The question is at which shear strain between [1-100] and [11-20] the mean nearest-neighbour distance of MoTeSe (R3m) reaches 2.575 Å, within 0.001 Å. Calculations with PBE+D3(BJ) in VASP answer it. Calculations are available only at 0, +2.25, +4.5 and +6.75 %.

A first calculation at 0 % gives 2.597 Å.

The value from the first run, made at an extreme setting, exceeds the target. With the search thus confined to one side, +2.25 % follows and gives 2.590 Å.

A straight line through the last two runs reaches the target at about +7.1 %. The nearest available setting, +6.75 %, gives 2.575 Å.

This lies within the tolerance, and the search ends after three runs.